# Screening crystals that contain gallium for a target Young's modulus

The search covers 9 crystals that contain gallium and looks for a Young's modulus of 38 GPa within 6 GPa. Each candidate is calculated in turn with PBEsol in VASP 6.6.1.

The following formation energies come from earlier calculations on the candidates.

| candidate | structure | formation energy (eV/atom) |
|---|---|---|
| GaInO2 | R-3m | -1.535 |
| GaIn2Bi3 | I-4m2 | 0.064 |
| Ga2InSb3 | P3m1 | -0.081 |
| Ga3InN4 | P-43m | -0.429 |
| Ga3InP4 | I-42m | -0.344 |
| ScAlGa2N4 | Pm | -1.073 |
| GaAg2Au | P-6m2 | -0.044 |
| MgGaInSe4 | R3m | -0.647 |
| Ga2BP3 | I-4m2 | -0.223 |

Among crystals that contain gallium, earlier results show that a higher formation energy mostly goes with a lower Young's modulus. This guides the choice of candidates.

The first candidate is ScAlGa2N4, with a Young's modulus of 204 GPa.

The result lies above the target, so the search moves to a higher formation energy. GaIn2Bi3, at 0.064 eV/atom, gives 40 GPa.

The search stops here, since this crystal matches 38 GPa.